Tuning the electron affinity of PbSe (Cmcm) by number of layers

To establish the number of layers at which the electron affinity of PbSe (Cmcm) equaled 3.561 eV to within 0.020 eV, a series of rev-vdW-DF2 calculations was run in Quantum ESPRESSO 7.5. Only the settings 1, 2, 3 and 4 layers were available for the calculations.

The search began at 4 layers, which gave 3.719 eV. An extreme setting was used first, and its result was too high. This left settings on one side only. Of these, 2 layers was calculated next, with a result of 3.558 eV. This met the target of 3.561 eV within the tolerance, completing the search after two runs.